This section determines the biaxial strain in the (0001) plane at which LiNbF6 (R-3) attains a minimum direct gap of 5.50 eV, within 0.01 eV, using PBEsol calculations carried out in Quantum ESPRESSO. Calculations are available at -3, -2, -1 and 0 % and at no other settings.

Starting at 0 % gives a value of 5.44 eV.

Too low a value from the first run, made at the end of the available range, leaves only one direction open. The next run therefore uses -2 % and gives 5.50 eV.

Here the result agrees with the target of 5.50 eV to within the tolerance, and the search closes after two runs.